Calculations with PET-MAD-S 1.6 in UPET are used to locate the strain along [1-100] under uniaxial stress at which the volume per atom of Y5Sb3 (P6_3/mcm) reaches 27.4 Å³ to within 0.1 Å³. Runs are limited to -1, 0, +1 and +2 %, and no intermediate settings are available.

Starting at 0 %, we obtain 27.6 Å³. Physically, stretching a crystal usually gives it more volume. As the value so far is too high, the next run was made with -1 %, which yields 27.4 Å³. The deviation from the target is now within the tolerance. In all, two runs were made.